Tuning the longitudinal speed of sound of BeGa2O4 (P2_1/m) by share of Ga replaced by Al

Problem: for BeGa2O4 (P2_1/m), which share of Ga replaced by Al brings the longitudinal speed of sound to 7.388 km/s within 0.090 km/s? Each trial is a PBE calculation in the unnamed code. The available settings are limited to 25, 50, 75 and 100 %.

A first run at 50 % yields 7.897 km/s. This is too high, and one run cannot show which way to go, so a second run is made at 75 %. It gives 8.518 km/s.

By a straight line through the last two runs, the target lies at about 30 %. Running 25 %, the closest available, yields 7.384 km/s. This matches 7.388 km/s within the tolerance, which ends the search.